### Target maximum zone-centre phonon frequency without LO shift for CaMgAsI (Pmm2) and the biaxial strain in the (001) plane that gets there

We want the biaxial strain in the (001) plane that brings the maximum zone-centre phonon frequency without LO shift of CaMgAsI (Pmm2) to 331.63 cm⁻¹, give or take 0.70 cm⁻¹. Calculations with PET-OMat-S+D3(BJ), run in UPET 0.3.1, are used to find it. For reference, the available settings are 0, +1, +2 and +3 %, and no others.

A first calculation at 0 % comes out at 340.69 cm⁻¹. Value too high on the first run, at the limit of the range. With only one side left to try, +2 % is the obvious next step. It returns 331.22 cm⁻¹. That is near enough to 331.63 cm⁻¹. Search finished after two runs.